## Worked solution: a target volume per atom among crystals of three elements

I want to find, among 12 crystals of three elements, one with a volume per atom of 15.0 Å³ within 1.0 Å³. Each candidate is calculated separately with PET-OMat-S in UPET. Below is the mean atomic mass of every candidate, known before the search.

| candidate | structure | mean atomic mass (u) |
|---|---|---|
| Ta2GaFe3 | P6_3/mmc | 99.9 |
| InNi2Ag | P-6m2 | 85.0 |
| ZrRuN2 | C2/m | 55.1 |
| CuBiS2 | P4/mmm | 84.2 |
| Cs2BaSi4 | Ima2 | 73.6 |
| NbIrSi | Pnma | 104.4 |
| MgRuSn4 | I4/mcm | 100.0 |
| PbTiO3 | P4mm | 60.6 |
| GePb3C2 | I-4m2 | 119.7 |
| FeNi6Pt | R-3m | 75.4 |
| K2ReI6 | Fm-3m | 114.0 |
| Tl4Se3S | Fmm2 | 135.8 |

Among crystals of three elements, a higher mean atomic mass has mostly gone with a larger volume per atom in earlier results, and this guides my choice. The first candidate is CuBiS2. Its volume per atom is 21.0 Å³. The value is too high, so the next candidate is Cs2BaSi4, with a lower mean atomic mass of 73.6 u. It yields 36.0 Å³. This is against the rule of thumb: Cs2BaSi4 lies further from the target. Other factors besides the mean atomic mass matter, so I keep searching. To bring the value down I need a lower mean atomic mass, so I calculate ZrRuN2 (55.1 u) and find 10.7 Å³. A straight line through the last two results puts the target at a mean atomic mass of about 58.2 u. Of the crystals left, PbTiO3 comes nearest (60.6 u), and it gives 14.0 Å³. That matches the target of 15.0 Å³ within the tolerance, so I stop here.